Which strain along [100] under uniaxial stress puts the volume per atom of TaV2MoO8 (Cmmm) at 10.867 Å³, within 0.006 Å³? Calculations with PBE in VASP 6.6.1 settle it. Runs are only available at -2.25, -1.5, -0.75 and 0 %.

At 0 % the result is 10.979 Å³. Stretching a crystal usually gives it more volume. With the current value too high, that points to -1.5 %, and the run there gives 10.903 Å³. The last two runs, joined by a straight line, put the target near -2.21 %. The closest available, -2.25 %, gives 10.867 Å³. That meets the target of 10.867 Å³ within the tolerance, so no further runs are needed.

Full list of runs, in the order in which they were done:

| strain (%) | volume per atom (Å³) |
|---|---|
| 0 | 10.979 |
| -1.5 | 10.903 |
| -2.25 | 10.867 |